Which of 8 crystals that contain scandium reaches an effective hole mass of 0.461 mₑ, within 0.030 mₑ? To answer this, I computed the effective hole mass of one candidate at a time with optB88-vdW in CP2K 2026.2. I took the crystal structures from earlier relaxations performed with PBE. Table 1 lists the band gap of each candidate, taken from earlier calculations.

```
candidate     structure  band gap (eV)
Sc2Ga2InN5         R-3m            1.0
YSc4Al4InN10        P-1            1.0
ScTaO4           P2_1/c            3.7
Sc2Al2GaInN6         C2            1.8
Sc5InN6            C2/m            0.8
NaScHf2O6         I-42m            3.1
Sc5Al3N8           P2/m            0.6
ScGaBN3            P3m1            2.3
```

Earlier results for crystals that contain scandium show that those with a larger band gap mostly have a larger effective hole mass. I used this trend to guide the choice of candidates. The first candidate was ScTaO4, for which I obtained an effective hole mass of 1.948 mₑ. That is too high. Moving to a smaller band gap, I calculated Sc5Al3N8, whose band gap is 0.6 eV, and found 0.329 mₑ. The result lies below the target, which calls for a larger band gap. I took Sc5InN6, at 0.8 eV, and its calculation gave 0.470 mₑ. With this result inside the tolerance, I identified this crystal as the one sought.